At which pressure does the volume per atom of LaSc2SbO6 (R32) come to 12.240 Å³, within 0.050 Å³? r2SCAN calculations in VASP 6.6.1 were used to find out. The available runs covered 0, 4, 8, 12 and 16 GPa, and nothing in between or beyond.

The starting point was 16 GPa. The result was 12.044 Å³.

The last result was too low. The next setting, 8 GPa, was chosen on the side indicated by the fact that pressure lowers the volume per atom. It gave 12.525 Å³.

A straight line through the last two runs reached the target at about 12.7 GPa. The nearest available setting was 12 GPa, which gave 12.272 Å³.

This satisfied the target value, 12.240 Å³, within the tolerance. The search was stopped after three runs.